The question is which of 9 crystals that contain molybdenum has a formation energy of -1.2442 eV/atom, within 0.0500 eV/atom. The formation energy is calculated with AM05 in SIESTA 5.4.2, one candidate at a time. The mean atomic mass of every candidate is already known and is listed below.

```
candidate  structure  mean atomic mass (u)
NbMo3           P2/m                  95.2
NbMoN2          P3m1                  54.2
TiVMoN3         Imm2                  39.5
Ti2MoN3         Immm                  39.0
WMoN2       P6_3/mmc                  77.0
AlRu2Mo      Heusler                  81.3
TiNbWMoO8         Pm                  45.7
Ti3Mo3Si5         Cm                  52.0
Rb4MoS4        P-43m                  62.9
```

The choice is guided by earlier results for crystals that contain molybdenum, in which the mean atomic mass and the formation energy mostly rise together.

Starting with NbMo3, the calculation gives -0.0748 eV/atom. As the result is too high, the search moves to a lower mean atomic mass and takes Rb4MoS4 (62.9 u), which comes out at -0.9247 eV/atom. A linear estimate through the previous two points places the target at a mean atomic mass near 50.8 u. Of the untried candidates, Ti3Mo3Si5 with 52.0 u lies closest and comes out at -0.4014 eV/atom. Contrary to the rule of thumb, Ti3Mo3Si5 took the result further from the target, which shows that the mean atomic mass does not decide the matter alone. The search goes on. As the result is too high, the search moves to a lower mean atomic mass and takes TiVMoN3 (39.5 u), which comes out at -1.2489 eV/atom. This result lies within the tolerance, and the crystal is the one sought.